Calculations with PBE, run in VASP 6.6.1, were set up to find the pressure at which the density of MgGeO3 (R32) reached 4.97 g/cm³, give or take 0.02 g/cm³. Only a fixed set of settings was available for the simulations: 0, 2, 4 and 8 GPa.

A first calculation at 0 GPa yielded 4.82 g/cm³.
The value so far was too low. Since pressure raises the density, the next run used 4 GPa, which gave 4.93 g/cm³.
The change was in the right direction but too small, so 8 GPa was tried next and gave 5.03 g/cm³.
Neither of the two neighbouring settings, 4 GPa and 8 GPa, gave a result within the tolerance, even though 4.97 g/cm³ lay between their values. The best of them was 4 GPa, with 4.93 g/cm³. A straight line between the two results met the target at roughly 5.6 GPa.